The aim of this search is to find the biaxial strain in the (001) plane at which the volume per atom of InCdAgSb2 (Cmc2_1) reaches 26.78 Å³, within 0.03 Å³. Each setting is checked by a calculation with PBE in VASP 6.6.1. Runs are possible only at the following settings: -1, 0, +1 and +2 %.

The search begins at 0 %, where the calculation gives 26.33 Å³.

It is known that stretching a crystal usually gives it more volume. With the value so far too low, the workflow continues on the side this indicates and calculates +2 %, which yields 26.77 Å³.

Since the result falls inside the tolerance, the search is complete after two runs.